This search looks for the shear strain between [001] and [010] that gives GeSnO4 (Cmmm) a mean nearest-neighbour distance of 1.9077 Å, allowing 0.0010 Å. All runs are done in LAMMPS with rigid-ion Morse. Runs are possible only at the following settings: 0, +1.8, +3.6 and +5.4 %.

At 0 %, the first calculation yields 1.9142 Å. Because the starting setting lies at the edge of the range and its result is too high, the remaining settings all lie on one side. Of these, +3.6 % is run next and yields 1.9003 Å.

A straight line through the two latest results gives about +1.7 %. The nearest setting that can be used is +1.8 %. It gives 1.9072 Å. The result matches 1.9077 Å within the tolerance. The search ends here.